Calculations with r2SCAN, performed in VASP, are used to determine the pressure at which TiTaRu2 (P4/mmm) attains a volume per atom of 14.75 Å³, within 0.04 Å³. The setting can take only the values 0, 2, 4 and 8 GPa, and no others are available for calculation.

Starting at 0 GPa, the calculation gives 15.08 Å³.

At this stage the result was too high. It is known that pressure lowers the volume per atom. Accordingly, the search moved to 2 GPa, where the calculated value was 14.96 Å³.

Drawing a straight line through the two latest results gives about 5.5 GPa for the target. The run is made at 4 GPa, the nearest available setting, and yields 14.85 Å³.

The change was in the right direction but insufficient. Continuing to 8 GPa gives 14.63 Å³.

The target value, 14.75 Å³, falls between the results for 4 GPa and 8 GPa, which are neighbouring settings. Neither result lies within the tolerance, and the search therefore found no suitable setting. The setting 4 GPa comes closest, with 14.85 Å³, and a linear estimate places the target near 5.8 GPa.